**CsPbF3 (cubic perovskite): biaxial strain in the (001) plane required for a target density**

Runs with PBE in VASP are used to locate the biaxial strain in the (001) plane at which the density of CsPbF3 (cubic perovskite) equals 5.522 g/cm³, within 0.020 g/cm³. Settings that can be run are limited to -2, -1, 0, +1 and +2 %.

First run at 0 %: 5.603 g/cm³. The value is too high. Stretching a crystal usually lowers its density, so the search moves to +1 %, which gives 5.518 g/cm³.

The target was 5.522 g/cm³, and this result is within tolerance. Done. Interpolation between runs puts exactly 5.522 g/cm³ at about +0.95 %.